### Search over biaxial strain in its plane for a target mean nearest-neighbour distance in Nb2Mo2Se3S5 (single layer)

Below, the biaxial strain in its plane is varied for Nb2Mo2Se3S5 (single layer) until its mean nearest-neighbour distance lies within 0.001 Å of 2.473 Å. The calculations were done in UPET with PET-OMat-S. Results can be looked up for the settings 0, +1, +2 and +3 %, but not for any intermediate setting.

The first run, at 0 %, gives 2.466 Å. The value so far is too low. Since stretching a crystal usually moves its atoms apart, the next run moves to +1 %, which gives 2.473 Å. The result lies within the tolerance, and no further runs are needed.